## A target Young's modulus among crystals with the fcc structure

The question was which of 8 crystals with the fcc structure reaches a Young's modulus of 147.41 GPa within 10.00 GPa, and we answered it by calculating one candidate at a time with vdW-DF-cx in VASP 6.6.1.

The table below lists the mean nearest-neighbour distance of each candidate, as known from earlier calculations.

| candidate | mean nearest-neighbour distance (Å) |
|---|---|
| Ni | 2.4542 |
| Pd | 2.7446 |
| Cu | 2.5330 |
| Co | 2.4525 |
| Rh | 2.6760 |
| Ir | 2.7191 |
| Pt | 2.7787 |
| Al | 2.8489 |

The choice is guided by earlier results for crystals with the fcc structure, in which a larger mean nearest-neighbour distance mostly came with a lower Young's modulus.

The first candidate is Ni, whose Young's modulus comes out as 265.21 GPa. Too high, so a larger mean nearest-neighbour distance was needed next. Cu, with a mean nearest-neighbour distance of 2.5330 Å, yields 150.55 GPa. With this the target of 147.41 GPa is met within the tolerance, and this crystal is the answer.